Calculations with PBEsol in the unnamed plane-wave code are used to find the biaxial strain in the (001) plane at which the volume per atom of ThIr2Si2 (P4/nmm) equals 17.30 Å³ within 0.04 Å³. Runs are restricted to -1.5, 0, +1.5 and +3 %, and the search is confined to these settings.

First, 0 %: the run gives 17.02 Å³.
It is known that stretching a crystal usually gives it more volume. Because the current value is too low, the next run used +3 % and obtained 17.54 Å³.
Drawing a straight line through the last two results puts the target near +1.6 %. The run at +1.5 %, the nearest setting, gives 17.28 Å³.
That result is within the tolerance, and the search stops after three runs.

For reference, the runs described so far are listed below in the order of their execution.

| strain (%) | volume per atom (Å³) |
|---|---|
| 0 | 17.02 |
| 3 | 17.54 |
| 1.5 | 17.28 |